The aim is to find, among 15 crystals that contain iridium, one with a formation energy of −0.9792 eV/atom, within a tolerance of 0.0400 eV/atom. The calculations use MACE-MPA-0 in MACE 0.3.16 and are done one candidate at a time. We already have the mean nearest-neighbour distance of every candidate from earlier calculations. These values are:

| candidate | mean nearest-neighbour distance (Å) |
|---|---|
| Al5Ir (R-3c) | 2.728 |
| Co8Pd3Ir3 (P3m1) | 2.546 |
| MnIrS4 (P2_1/c) | 2.268 |
| Al2CoIr (P4/mmm) | 2.520 |
| RhIrO4 (Cmmm) | 1.980 |
| Ni3IrSi4 (R3) | 2.373 |
| Al3Ir (R-3m) | 2.626 |
| Mn6PdIr (P-6m2) | 2.546 |
| NiIrSi4 (P4/mmm) | 2.389 |
| ZnIr2B2 (I4/mmm) | 2.225 |
| PtIr (CsCl type) | 2.729 |
| IrRu7 (P-6m2) | 2.658 |
| ThIr5 (P6/mmm) | 2.741 |
| IrSi (P2_13) | 2.477 |
| FeNi2Ir (Heusler) | 2.530 |

Earlier results for crystals that contain iridium show that those with a larger mean nearest-neighbour distance mostly have a higher formation energy. This guides the choice of the next candidate.

For the first candidate, PtIr, the formation energy comes out as 0.3944 eV/atom. The value is too high, which points to a smaller mean nearest-neighbour distance. The next choice, ZnIr2B2 at 2.225 Å, yields −0.3176 eV/atom. The result lies above the target, so the search moves to a smaller mean nearest-neighbour distance. RhIrO4, at 1.980 Å, gives −0.9529 eV/atom. This is the crystal we were looking for, and the search ends here.